The task was to find the pressure that brought the lattice parameter c of LiZnSb (P6_3mc) to 7.0771 Å, within 0.0100 Å. Each run was a MACE-MPA-0 calculation done in MACE. We could only run calculations at 0, 1.5, 3 and 6 GPa, so we limited the search to these settings.

We started at 0 GPa and got 7.1543 Å. At this point the value was too high. We knew that pressure usually shortens the lattice parameters, so we chose 1.5 GPa as the next setting, on the side that this pointed to. It gave 7.0775 Å. That was close enough, and the search ended here.